Which of 10 crystals of three elements reaches an effective electron mass of 1.564 mₑ, within 0.050 mₑ? To answer this, I computed the effective electron mass of one candidate at a time with optB88-vdW in SIESTA. The crystal structures were relaxed beforehand with PBEsol. The minimum direct gap of every candidate is known from earlier calculations and is given in the following table.

| candidate | minimum direct gap (eV) |
|---|---|
| ZrHf3O8 (P1) | 3.9 |
| AlInO3 (C2/m) | 2.2 |
| AlInO3 (R3c) | 2.5 |
| ZrSiC2 (R3m) | 1.0 |
| Ga4As3P (R3m) | 0.7 |
| HfSn3O8 (P2) | 2.2 |
| Zr3HfO8 (P2) | 4.4 |
| AlGa4N5 (R-3m) | 1.4 |
| AlInAs2 (P3m1) | 0.5 |
| Mg5Cd2O7 (R-3m) | 2.3 |

Among crystals of three elements, a larger minimum direct gap has in earlier calculations mostly gone together with a larger effective electron mass, and I relied on this to choose the next candidate.

The first candidate was HfSn3O8, for which I obtained an effective electron mass of 0.272 mₑ. Since the result is below the target, the next candidate was Zr3HfO8, with a larger minimum direct gap of 4.4 eV. This gave 1.566 mₑ. This crystal is therefore the one I was looking for.